Looking among crystals of space group I4/m for one with a given mean nearest-neighbour distance

The question is which of 8 crystals of space group I4/m has a mean nearest-neighbour distance of 2.00 Å, within 0.02 Å. The mean nearest-neighbour distance is calculated for one candidate at a time with r2SCAN+rVV10 in the unnamed plane-wave code. The mean atomic mass is already known for every candidate and is listed below.

| candidate | mean atomic mass (u) |
|---|---|
| Sr2CuTeO6 | 46.2 |
| CuPb2TeO6 | 70.2 |
| Co4W | 83.9 |
| Ca2ScVO6 | 27.2 |
| Sr2ZrTiO6 | 41.0 |
| Mg2ZrTiO6 | 28.4 |
| Ca2ZrTiO6 | 31.5 |
| Cu4W | 87.6 |

Earlier results for crystals of space group I4/m show that those with a higher mean atomic mass mostly have a larger mean nearest-neighbour distance, which helps guide the choice of the next candidate.

Starting with CuPb2TeO6, the calculation gives 2.08 Å.

Being too high, this calls for a candidate with a mean atomic mass that is lower. Sr2ZrTiO6, at 41.0 u, gives 2.10 Å.

The result for Sr2ZrTiO6 moved away from the target, against the rule of thumb, so the mean atomic mass is evidently not all that matters. The search continues regardless. Being too high, this calls for a candidate with a mean atomic mass that is lower. Mg2ZrTiO6, at 28.4 u, gives 2.01 Å.

This is the crystal we were looking for, so the search stops here.